Finding the thickness of a film with (100) faces that gives Al2GaInN4 (I-4) a chosen mean nearest-neighbour distance

For Al2GaInN4 (I-4), we look for the thickness of a film with (100) faces that gives a mean nearest-neighbour distance of 1.836 Å, to within 0.003 Å. Each run is a PBE calculation in VASP. The choice is restricted to 4.6, 6.9, 9.2 and 11.5 Å, since these are the only settings at which a run can be made.

Our first calculation is made at 11.5 Å. It gives 1.897 Å. Starting at an end of the range gave a value that was too high. That leaves a single direction to search in, and the next choice is 6.9 Å. It yields 1.875 Å.

Since we are closer but not yet there, the next run goes further, to 4.6 Å. It gives 1.837 Å. This meets the tolerance, and no further runs are needed.